Crystals that contain hafnium: locating a crystal with a chosen longitudinal speed of sound

The goal is a longitudinal speed of sound of 4.60 km/s, within 0.09 km/s. We test 13 crystals that contain hafnium one by one, using PET-OMat-S in UPET 0.3.1.

Below, each candidate appears with its known mean atomic mass.

| candidate | mean atomic mass (u) |
|---|---|
| HfNb3O8 (C2/m) | 49 |
| Hf2SiGeO8 (Pm) | 49 |
| HfCoIrSi2 (Cmme) | 97 |
| HfVO4 (Pc) | 49 |
| Hf3V2CN4 (R-3m) | 71 |
| HfTaSiC (R3m) | 100 |
| Hf2TiVN4 (Cmmm) | 64 |
| HfS2 (Pca2_1) | 81 |
| ZrHfAl2Fe2 (P-62m) | 73 |
| Hf5NbCN5 (P3m1) | 89 |
| HfCrN2 (P-3m1) | 65 |
| HfMn3Fe3Si5Ge (P1) | 56 |
| Hf2NbCN2 (I4mm) | 82 |

The choice follows a trend from earlier results for crystals that contain hafnium: where the mean atomic mass is higher, the longitudinal speed of sound is mostly lower.

The first candidate is Hf2TiVN4. Its longitudinal speed of sound comes out at 6.51 km/s. This is too high, so a crystal with a higher mean atomic mass is next: HfTaSiC, with 100 u. It gives 4.57 km/s. It meets the target within the tolerance. The search ends after two runs.